This record asks which of 8 crystals that contain zirconium has a net spin moment per atom of 0.973 μB, to within 0.040 μB. The net spin moment per atom is calculated for one candidate at a time with AM05 in SIESTA. Geometry relaxation was done separately with PBEsol, and the resulting structures were used as they stood. For each candidate, the density of states near the Fermi level is already known from earlier calculations and is given here.

| candidate | DOS within 0.2 eV of the Fermi level (states/eV per atom) |
|---|---|
| ZrMnGa2 (Cmmm) | 0.618 |
| ZrMnNi2 (Amm2) | 0.785 |
| Ba2ZrRuO6 (P4/mmm) | 0.486 |
| La2ZrCoO6 (P4/mmm) | 0.173 |
| Sr2ZrRuO6 (I4/m) | 0.281 |
| ZrNbVN3 (Imm2) | 0.553 |
| ZrFe2 (cubic Laves) | 0.859 |
| ZrHfCrN3 (P3m1) | 0.325 |

Among crystals that contain zirconium, a higher density of states near the Fermi level has mostly gone with a larger net spin moment per atom in earlier results. The search used this as a guide. The search begins with ZrMnNi2, whose net spin moment per atom comes out at 0.930 μB. The value is below the target, so ZrFe2 is chosen for its higher density of states near the Fermi level of 0.859 states/eV per atom. Its result is 0.986 μB. Target reached: ZrFe2 gives 0.986 μB, after two runs in total.